Calculations with PBEsol, run in SIESTA, can tell us at which pressure the maximum zone-centre phonon frequency without LO shift of NaCl (rock salt) comes to 228 cm⁻¹, within a tolerance of 3 cm⁻¹. Only the following settings can be computed: 0, 2, 4 and 6 GPa.

The first run, at 0 GPa, gives 180 cm⁻¹.

The first run already used a setting at one end of the available range, and its result came out too low. That leaves only settings on one side to try, so the next run uses 2 GPa. It gives 206 cm⁻¹.

A straight line through the last two runs reaches the target at about 3.7 GPa. The nearest available setting is 4 GPa, which gives 228 cm⁻¹.

This is close enough to the target of 228 cm⁻¹, so the search stops after three runs.

The table below lists every run described above, in the order in which it was carried out.

\begin{tabular}{lr}
\hline
pressure (GPa) & max. phonon at Γ, no LO shift (cm⁻¹) \\
\hline
0 & 180 \\
2 & 206 \\
4 & 228 \\
\hline
\end{tabular}